At what pressure does ScN (rock salt) reach a maximum zone-centre phonon frequency without LO shift of 359.22 cm⁻¹, to within 3.00 cm⁻¹? To find out, we run PET-OMAD-S calculations in UPET at several settings. The set of settings that can be run is fixed to 0, 1.5, 3 and 6 GPa.

At 6 GPa, the first calculation comes out at 365.05 cm⁻¹. With the first run at the end of the range already too high, every remaining candidate lies on one side. The workflow picks 1.5 GPa and obtains 344.46 cm⁻¹. The results at 1.5 GPa and 6 GPa lie on either side of the target. A run at 3 GPa, between them, gives 350.09 cm⁻¹. Between 3 GPa and 6 GPa, two adjacent settings, the result crosses 359.22 cm⁻¹, but neither lands within the tolerance. The nearest result is 365.05 cm⁻¹, from 6 GPa. Interpolating linearly between them gives an estimate of about 4.8 GPa.